For Sr2ZrSnO6 (I4/m), we search for the strain along [001] under uniaxial stress that brings the density to 5.809 g/cm³, allowing a deviation of 0.004 g/cm³. All runs use rigid-ion Morse in LAMMPS. Only the following settings are available for runs: -1.6, -0.8, 0, +0.8 and +1.6 %.

We begin at +1.6 % and obtain 5.768 g/cm³.

At this stage the value is too low. Physics helps with the next step: stretching a crystal usually lowers its density. We therefore choose 0 %, which gives 5.811 g/cm³.

We have reached the target of 5.809 g/cm³ within the tolerance, which ends the search.

An interpolation between the runs places the exact value of 5.809 g/cm³ at about +0.074 %.